This search targets a band gap of 2.48 eV (within 0.02 eV) for Nb2O5 (C2/m) by varying the biaxial strain in the (010) plane. All runs use vdW-DF2 in SIESTA 5.4.2. The structures used here had been relaxed beforehand with HSE06, a different method. I could only run calculations at -2, -1, 0, +1 and +2 %, so the answer is restricted to these settings.

My first run, at 0 %, gives 2.27 eV. Since the result is too low and one run does not indicate the direction, I add a run at −1 %, which gives 2.18 eV. The last two runs, joined by a straight line, put the target at roughly +2.3 %. At +2 %, the nearest available setting, I find 2.48 eV. The run at +2 % gives 2.48 eV and thus meets the target. In total, I needed three runs.